# Finding the share of O replaced by N that gives Si3GeO8 (C2/m) its wanted lattice parameter c

We ask at which share of O replaced by N the lattice parameter c of Si3GeO8 (C2/m) reaches 4.2782 Å, within 0.0010 Å, and answer this with calculations using PBEsol in Quantum ESPRESSO 7.5. We restrict the runs to 0, 4.17, 6.25 and 12.5 %, and no intermediate settings are computed.

At 0 %, the first calculation yields 4.2584 Å.

Because the opening run already sits at the end of the range and falls short of the target, the search can only continue in one direction. The next run uses 4.17 % and yields 4.2665 Å.

A straight line through the last two runs reaches the target at about 10.2 %. The nearest available setting is 12.5 %, and it gives 4.2775 Å.

This is within the tolerance of the target value, so the search ends.